### Matching a target formation energy within a set of crystals of space group I-4 that contain tellurium

Calculations with PBEsol, performed in VASP 6.6.1 for one candidate at a time, are used to find which of 10 crystals of space group I-4 that contain tellurium has a formation energy of −0.11 eV/atom to within 0.02 eV/atom. Known values of the mean atomic mass are listed for each candidate in the table below.

\begin{tabular}{lr}
\hline
candidate & mean atomic mass (u) \\
\hline
CuAgHgSiTe4 & 113.8 \\
Hg5Te4Se & 159.2 \\
InTlTe5 & 136.7 \\
LiLaTe2O8 & 44.1 \\
Cd4TeSeS2 & 90.0 \\
Li2GaInTe4 & 88.6 \\
GaCuHg2Te4 & 130.6 \\
Li2AlGaTe4 & 77.6 \\
CdAg2SiTe4 & 108.3 \\
In2CuTe4 & 114.8 \\
\hline
\end{tabular}

For crystals of space group I-4 that contain tellurium, earlier results indicate that the formation energy is mostly higher where the mean atomic mass is higher. This trend is used to choose the next candidate.

1. The search begins with In2CuTe4, which gives −0.18 eV/atom.
2. As the result falls short of the target, the next candidate should have a higher mean atomic mass. GaCuHg2Te4, at 130.6 u, is chosen and yields −0.19 eV/atom.
3. With GaCuHg2Te4, the result moves in the opposite direction to that suggested by the rule of thumb. The mean atomic mass is clearly not all that counts, and the search continues with the remaining candidates. As the result falls short of the target, the next candidate should have a higher mean atomic mass. InTlTe5, at 136.7 u, is chosen and yields −0.10 eV/atom.

This result matches the target within the tolerance, so the crystal is the one being looked for. The search required three runs.